# Screening crystals that contain bismuth by effective hole mass

Here the question is which of 9 crystals that contain bismuth reaches an effective hole mass of 0.24 mₑ, within 0.05 mₑ. We answer it by calculating one candidate after another with rVV10 in the unnamed code. The table below collects the band gap of every candidate, taken from earlier calculations.

| candidate | band gap (eV) |
|---|---|
| Bi2SeO5 (Aem2) | 2.66 |
| BiSbS3 (C2/m) | 0.60 |
| GeBi2Te4 (R-3m) | 0.50 |
| SiBiTe3 (R-3) | 0.45 |
| Bi4Te2Se3S (Pm) | 0.58 |
| InBiS3 (R3m) | 0.96 |
| Hg3BiSbS2Cl8 (Cm) | 2.66 |
| InBiSe3 (R3m) | 0.58 |
| InGeBi3Se7 (P3m1) | 0.39 |

For crystals that contain bismuth, earlier results link a larger band gap to a larger effective hole mass in most cases, and the search relies on this link.

The search starts with GeBi2Te4, whose effective hole mass comes out at 0.11 mₑ. The value lies below the target, and BiSbS3, with a larger band gap of 0.60 eV, comes next. The calculation yields 0.75 mₑ. Since the value is too high, the search moves to Bi4Te2Se3S, whose band gap is smaller at 0.58 eV. Its result is 0.24 mₑ. The search therefore ends with this crystal, after three runs.